**Determination of the pressure at which Fe3SO6 (R3) attains a target density**

It was to be determined at which pressure the density of Fe3SO6 (R3) comes to 4.7 g/cm³ within 0.1 g/cm³. Calculations were performed with VASP 6.6.1 at the r2SCAN level. For this search, computations are limited to the settings 0, 5, 10 and 15 GPa.

The starting point was 0 GPa, for which 4.1 g/cm³ was found. A value that is too low has been obtained up to this point. Since pressure raises the density, the setting 5 GPa is selected next, and the result is 4.4 g/cm³.

A linear estimate from the two most recent runs gives about 10.0 GPa. Since 10 GPa is the nearest available setting, it was used. The result was 4.7 g/cm³. This lies within the tolerance, and the search is ended.